### Protocol: finding a chosen formation energy within a set of crystals that contain barium

Out of 13 crystals that contain barium we seek one whose formation energy is -1.1949 eV/atom to within 0.1000 eV/atom, computing the formation energy for one candidate at a time with r2SCAN in VASP 6.6.1.

The volume per atom of each candidate is known from earlier calculations and is listed in the table below.

| candidate | structure | volume per atom (Å³) |
|---|---|---|
| BaAu2 | P6/mmm | 28.239 |
| BaSrSn2S6 | Imm2 | 24.923 |
| BaSbO3 | R-3 | 15.211 |
| BaZrHfSnO6 | I-4 | 14.183 |
| BaCa2PbBiSbS | I4mm | 34.467 |
| BaCaF4 | R-3m | 16.752 |
| BaSrHf2O6 | Fm-3m | 14.144 |
| BaSrRu2O6 | P4/mmm | 12.613 |
| BaCd2P2 | P-3m1 | 25.787 |
| BaBiO3 | R-3 | 16.623 |
| Ba2Zr4SnPbO12 | Amm2 | 14.717 |
| BaSrHf2O6 | Imm2 | 14.040 |
| BaS | zinc blende | 43.542 |

A guide for the search comes from earlier results for crystals that contain barium. Within this group, a larger volume per atom mostly goes with a higher formation energy.

The first candidate is BaBiO3, with a formation energy of -2.0331 eV/atom. Since the value is too low, the next crystal should have a larger volume per atom. The choice is BaCd2P2, at 25.787 Å³, and it yields -0.7441 eV/atom. The straight line through the two latest results reaches the target at a volume per atom near 22.582 Å³, so BaSrSn2S6, at 24.923 Å³ the nearest remaining choice, is calculated next. It gives -1.1910 eV/atom. This crystal is the one that was looked for, so the search ends here.